Among 11 crystals of the WC type, the aim is to find a crystal with a lattice parameter c of 2.86 Å, within 0.06 Å. The calculations use PET-OMat-S in UPET 0.3.1 and treat one candidate at a time.

The following table lists the candidates and their mean atomic masses, which are already known.

| candidate | mean atomic mass (u) |
|---|---|
| AgIr | 150.0 |
| NiPd | 82.6 |
| IrRu | 146.6 |
| NbS | 62.5 |
| ZrTe | 109.4 |
| LiPd | 56.7 |
| MoP | 63.5 |
| TiCo | 53.4 |
| SiC | 20.0 |
| NbAs | 83.9 |
| CuIr | 127.9 |

Among crystals of the WC type, a higher mean atomic mass has mostly gone with a larger lattice parameter c in earlier results, and the search uses this as a guide.

1. AgIr is calculated first. Its lattice parameter c is 4.86 Å.
2. This is too high, so a crystal with a lower mean atomic mass is next: SiC, whose mean atomic mass is 20.0 u. It gives 2.58 Å.
3. The result lies below the target. The next candidate therefore has a higher mean atomic mass: LiPd, at 56.7 u, which gives 4.17 Å.
4. With the value too high, a candidate with a lower mean atomic mass follows. TiCo, whose mean atomic mass is 53.4 u, gives 3.93 Å.

For reference, the mean atomic mass sought lies in the interval from 20.0 u to 53.4 u, as follows from the results so far and the rule used to choose candidates. The untried candidates all lie outside this interval. The search therefore closes without a match, and the closest computed value is 2.58 Å, for SiC.